Which of these 11 crystals that contain nickel has a density of 11.582 g/cm³, within 0.200 g/cm³? Each candidate is calculated in turn, with r2SCAN in the unnamed code. For each candidate the mean atomic mass is available in advance:

| candidate | structure | mean atomic mass (u) |
|---|---|---|
| Ti2Al9Ni2Cu2 | P3m1 | 38.87 |
| TiNi | Cmcm | 53.28 |
| NiRu2 | P-62m | 86.94 |
| ZnNi | CsCl type | 62.04 |
| CoNiAs2 | P-3m1 | 66.87 |
| NiW | CsCl type | 121.27 |
| InNiAg | I4mm | 93.79 |
| Ni3Cu3Sb2 | P-4m2 | 76.28 |
| Ni3IrSi4 | Pmc2_1 | 60.08 |
| VNi4Mo | Pmmn | 63.61 |
| AlTlNi6N2 | P4/mmm | 61.15 |

For crystals that contain nickel, a higher mean atomic mass mostly goes with a higher density. We use this to pick the next candidate. CoNiAs2 is calculated first. It gives 8.071 g/cm³. Too low. Next comes a crystal with a higher mean atomic mass, NiRu2 (86.94 u). Result: 11.458 g/cm³. The result is within the tolerance. The search ends with this crystal.